The density of states near the Fermi level of PdIrGe (P4/nmm) depends on the thickness of a film with (100) faces, and the task is to find the setting at which it equals 0.71 states/eV per atom within 0.02 states/eV per atom. All calculations use PBEsol in VASP. For this question, the available settings are 3.8, 5.7, 7.7 and 9.6 Å. Runs at any setting in between cannot be made.

Starting at 9.6 Å, the calculation returns 0.61 states/eV per atom. With the first run at an extreme setting and its value too low, all remaining choices lay on one side. Of these, 5.7 Å was taken next. Its result was 0.80 states/eV per atom. Since the results at 5.7 Å and 9.6 Å bracket the target, a setting between them, 7.7 Å, is tried next and gives 0.71 states/eV per atom. This result lies close enough to the target, so no further runs are needed.